For CrWN (P4/nmm), we search for the strain along [110] under uniaxial stress that brings the volume per atom to 10.629 Å³, accepting any result within 0.009 Å³. All runs use PBE in CP2K 2026.2. Runs are available at -1, 0, +1 and +2 % and at no other settings.

A first calculation at 0 % returns 10.688 Å³.

The value obtained so far is too high. Since stretching a crystal usually gives it more volume, the next run uses −1 %, which gives 10.631 Å³. This is within the tolerance, so the search is complete.